In this part we want to find the biaxial strain in the (0001) plane at which the density of WS2 (P6_3/mmc) reaches 8.027 g/cm³, within 0.030 g/cm³. To answer this we ran calculations with PBE+D3(BJ) in the unnamed plane-wave code. The runs were limited to -2, -1, 0, +1 and +2 %, so no other settings were available to us.

At 0 %, the result is 7.873 g/cm³. So far the value is too low. We know that stretching a crystal usually lowers its density, so the next step was −2 %, which gave 8.144 g/cm³. Drawing a straight line through the last two results puts the target near −1.1 %, so we ran the closest available setting, −1 %, and got 8.006 g/cm³. This is close enough to 8.027 g/cm³, and we are done after three runs.